The task is to find, among 13 crystals of space group P-6m2, a crystal with a volume per atom of 26.7 Å³, within 0.7 Å³. We calculate the volume per atom for one candidate after another, with PBE in Quantum ESPRESSO. The following table shows the mean atomic mass for all candidates, taken as known.

```
candidate  mean atomic mass (u)
Pb6TeSe4S                143.23
HfTaN2                    96.86
NbW2CN2                   83.44
LiRu6P4                   67.02
Mn2BiSb                  110.15
In3Cd2Ag3                111.61
MgTaHg6                  176.10
TaW2C3                    97.44
TiBeB                     22.56
ZrTaN2                    75.05
TiTaN2                    64.21
Nb3VN4                    48.21
BaPtGe                   135.01
```

To choose among the candidates, we use a trend seen in earlier results for crystals of space group P-6m2: those with a higher mean atomic mass mostly show a larger volume per atom. The calculation for Mn2BiSb comes first and gives 21.8 Å³. This is too low, so we turn to a crystal with a higher mean atomic mass: BaPtGe, whose mean atomic mass is 135.01 u. It gives 27.0 Å³. Since this falls within the tolerance, this crystal is the answer, found after two runs.